Finding the biaxial strain in the (001) plane that gives Mg4ZrN4 (P-43m) a target maximum zone-centre phonon frequency without LO shift

Here we search for the biaxial strain in the (001) plane that brings the maximum zone-centre phonon frequency without LO shift of Mg4ZrN4 (P-43m) to 628 cm⁻¹ within 1 cm⁻¹, using PBE in VASP 6.6.1. The available settings are 0, +0.5, +1 and +1.5 %, and no others can be used for a run.

At 0 %, the starting point, the result is 646 cm⁻¹. The first run used a setting at one end of the range, and its value came out too high. That leaves only settings on one side, so the next run uses +1 %, which gives 634 cm⁻¹. A straight line through the last two runs reaches the target at about +1.50 %. The nearest setting available is +1.5 %, and it gives 628 cm⁻¹. With this, we are within the tolerance of the target, and no further runs are needed.

The following table summarises the runs discussed so far, from first to last.

| strain (%) | max. phonon at Γ, no LO shift (cm⁻¹) |
|---|---|
| 0 | 646 |
| 1 | 634 |
| 1.5 | 628 |